## Searching crystals that contain cobalt for a chosen transverse speed of sound

We have 12 crystals that contain cobalt and want one with a transverse speed of sound of 2.911 km/s, within 0.030 km/s. The transverse speed of sound is calculated for one candidate at a time, with EAM using LAMMPS.

We start from the mean atomic mass, which is known for all candidates. It is listed here:

| candidate | structure | mean atomic mass (u) |
|---|---|---|
| CoPd5 | C2/m | 98.5 |
| Co3NiCu2 | C2/m | 60.4 |
| CoNiPd2Pt2 | P4mm | 120.1 |
| Co3Ag2 | R-3m | 78.5 |
| Co3Ni5 | P2/m | 58.8 |
| AlCoAg | P3m1 | 64.6 |
| Co3Cu | P-6m2 | 60.1 |
| Co6CuPd | Pmm2 | 65.4 |
| Co2NiCu4Pt | P4mm | 78.2 |
| Fe2CoNi | Imm2 | 57.3 |
| AlCoNi | P3m1 | 48.2 |
| Fe6CoNi | Amm2 | 56.6 |

In earlier results for crystals that contain cobalt, the mean atomic mass and the transverse speed of sound have mostly moved in opposite directions, so that a higher mean atomic mass usually means a lower transverse speed of sound. We follow this pattern when choosing the next candidate.

Our first choice is CoNiPd2Pt2, and its transverse speed of sound turns out to be 2.065 km/s. As the value falls short of the target, a crystal with a lower mean atomic mass is chosen next. This is Co6CuPd, at 65.4 u, and the result is 2.459 km/s. Below the target: a lower mean atomic mass is needed, and AlCoNi, at 48.2 u, gives 3.189 km/s. A linear estimate from the two most recent results suggests a mean atomic mass of roughly 54.8 u. The closest candidate left is Fe6CoNi, at 56.6 u, which yields 2.917 km/s. Since the result lies within the tolerance of the target, this is the crystal we were searching for.